We searched for the share of Sn replaced by Ge that brought the bulk modulus of Sn3N4 (I-43d) to 191.6 GPa, within 6.0 GPa, using PBEsol calculations in the unnamed plane-wave code. The available settings were 0, 33.3, 66.7, 83.3 and 100 %, and no runs were made at other values.

Starting at 66.7 %, the calculation returned 139.4 GPa. This came out too low, but one run alone did not show the direction, so a second run followed at 33.3 %, giving 106.1 GPa. The last step went the wrong way, so the next run was made on the other side, at 83.3 %. It gave 166.6 GPa. That moved toward the target without reaching it, and we continued to 100 %, which gave 188.3 GPa. This was within the tolerance, and the search ended there.